For Mg4CBr4 (I4/mmm), the aim is to locate the pressure at which the minimum direct gap equals 1.036 eV within 0.020 eV. The runs below were done with PBE+D3 in SIESTA. For this question the available runs cover 0, 1.5, 3 and 6 GPa only.

The opening run is made at 3 GPa and comes out at 1.218 eV. The value is too high so far, and with a single data point the direction is not yet known. The second run, at 6 GPa, comes out at 1.369 eV.

A straight line through the last two runs reaches the target at about -0.6 GPa. The nearest available setting is 0 GPa, which gives 1.030 eV. This meets the target of 1.036 eV within the tolerance, and the search is complete.